**Crystals of space group R-3c: selection of a crystal with a given volume per atom**

The aim is to identify which of 10 crystals of space group R-3c has a volume per atom of 11.6 Å³, within 1.0 Å³. The volume per atom is calculated for one candidate at a time with PBE in VASP.

The mean atomic mass of each candidate is already known and is listed below.

```
candidate  mean atomic mass (u)
SrInCl3                      62
Be2H3                         4
Zr2C3                        44
MgGeSe3                      67
Sn2Sb3                      121
Ge2Se3                       76
LiPS3                        27
Pb                          207
Sb2Se3                       96
Bi3Br2                      157
```

Earlier results for crystals of space group R-3c show that those with a higher mean atomic mass mostly have a larger volume per atom. This is used to guide the choice of candidates.

1. The search begins with Bi3Br2, giving 39.4 Å³.
2. As the last result is too high, LiPS3, with a lower mean atomic mass (27 u), was calculated next and gave 16.7 Å³.
3. Since the value was above the target, Be2H3 was tried next, with a lower mean atomic mass of 4 u. The result was 6.3 Å³.

After three runs, the search was concluded. According to the guiding rule and the values computed so far, a suitable crystal would be expected to have a mean atomic mass in the range from 4 u to 27 u. None of the remaining candidates lies in this range. Of the crystals examined, LiPS3 came closest, with 16.7 Å³.